**Tuning the Poisson's ratio of YScGaN3 (P3m1) by biaxial strain in the (0001) plane**

For YScGaN3 (P3m1), we look for the biaxial strain in the (0001) plane that gives a Poisson's ratio of 0.305, accepting a deviation of 0.001. The runs are done with Quantum ESPRESSO 7.5 at the PBEsol level. In this protocol, the allowed settings are fixed to -2.25, -1.5, -0.75 and 0 %. Intermediate settings cannot be run.

The starting point is 0 %, with a result of 0.318. The first run used a setting at one end of the available range, and its result came out too high. Only settings on one side are left to try, so the next run uses -1.5 %. It gives 0.307. The last change helped but did not go far enough. Going on to -2.25 % gives 0.304. The target is reached within the tolerance after three runs, and the search is complete. For reference, interpolation between the runs gives about -2.000 % for exactly 0.305.